Which biaxial strain in the (001) plane gives WMo3Te8 (Pm) the volume per atom we want?

At which biaxial strain in the (001) plane does the volume per atom of WMo3Te8 (Pm) reach 24.394 Å³, to within 0.040 Å³? Calculations with PBE+D3(BJ) in GPAW can answer that. Runs are possible at -2, -1, 0, +1 and +2 %, and at no other settings.

To begin with, a calculation at 0 % yields 24.156 Å³. It is well established that stretching a crystal usually gives it more volume. Given that the current value is too low, +2 % is the natural next choice, and it yields 24.648 Å³. A straight line through the last two runs reaches the target at about +1.0 %. The nearest available setting is +1 %, which gives 24.386 Å³. This lands close enough to the target of 24.394 Å³, and the search stops there.